At which pressure does the volume per atom of Al2GaBN4 (P3m1) reach 9.45 Å³, within 0.03 Å³? We answer this with MACE-MPA-0 calculations in MACE. The choice is limited to 0, 3, 6, 9 and 12 GPa, the only settings at which runs can be made.

A first run at 0 GPa gives 9.75 Å³. So far the result is too high. We know that pressure lowers the volume per atom, so we move to 3 GPa and get 9.61 Å³. A linear estimate from the last two runs points to about 6.4 GPa, so we run at 6 GPa, the closest setting, and get 9.47 Å³. This is within the tolerance, so the search stops here.